The aim here is to find the biaxial strain in the (0001) plane at which Al2CdSnO6 (P-3m1) attains a mean nearest-neighbour distance of 1.933 Å, to within 0.001 Å. The mean nearest-neighbour distance is computed with MACE-MPA-0+D3(BJ) in MACE. No settings other than -2, -1, 0, +1 and +2 % were considered in the runs.

The search opens with a run at -1 %, which gives 1.922 Å.
The current value is too low, and the physics offers a clear guide here: stretching a crystal usually moves its atoms apart. Following this, the search turns to 0 %, where the value is 1.927 Å.
A linear estimate from the last two results places the target near +1.2 %. We therefore run at +1 %, the closest available setting, and obtain 1.932 Å.
That result is close enough to the target, so no further runs are needed. In total the search took three runs.